Screening crystals of four elements for a target effective electron mass

We look for a crystal among 10 crystals of four elements whose effective electron mass is 0.686 mₑ, to within 0.030 mₑ. Each candidate is calculated in turn with PBEsol, using Quantum ESPRESSO. Previous calculations have established the minimum direct gap of each candidate. These values are collected here.

| candidate | structure | minimum direct gap (eV) |
|---|---|---|
| K2MgCl2F2 | I4/mmm | 5.28 |
| YScAl2O6 | R3 | 4.82 |
| NbCu3Se3S | R3m | 1.83 |
| AlCuSi2O6 | C2/c | 2.78 |
| YSc3In2N6 | C2/m | 0.66 |
| BaCdAsF | P4/nmm | 0.89 |
| ScIn2B3N6 | P31m | 1.78 |
| MgGaInO4 | Imma | 2.22 |
| Al2InSb2As | I-4m2 | 0.35 |
| AlGaIn3N5 | Cm | 0.75 |

In earlier results for crystals of four elements, crystals with a larger minimum direct gap were mostly found to have a larger effective electron mass. This is taken into account when selecting the next candidate.

The first candidate is Al2InSb2As, and its effective electron mass comes out as 0.045 mₑ. To bring the value up, we go to a larger minimum direct gap. The candidate AlCuSi2O6, at 2.78 eV, gives 0.668 mₑ. This crystal is the one sought, and the search ends with two runs in total.